## Biaxial strain in the (0001) plane as a route to a target minimum direct gap in WMoS4 (P-6m2)

To find the biaxial strain in the (0001) plane that brings the minimum direct gap of WMoS4 (P-6m2) to 1.55 eV within 0.01 eV, runs with LDA in FLEUR MaX-R8.1 are made at several settings. Structural relaxation preceded these calculations and was done with PBE+D3(BJ). Runs could be performed at 0, +0.5, +1 and +1.5 % and at no other settings.

A first calculation at +1.5 % gives 1.39 eV. With the first run placed at the extreme end of the range and its result too low, the search could only move in one direction. +0.5 % was therefore tried next, giving 1.50 eV.

By a linear estimate from the last two runs, the target lies at about +0.05 %. At 0 %, the nearest setting available, the value is 1.55 eV. That result is within the tolerance, and no further runs were needed.

Below, each of the runs described in this section is listed in the order in which it was made.

```
strain (%)  minimum direct gap (eV)
1.5                            1.39
0.5                            1.50
0                              1.55
```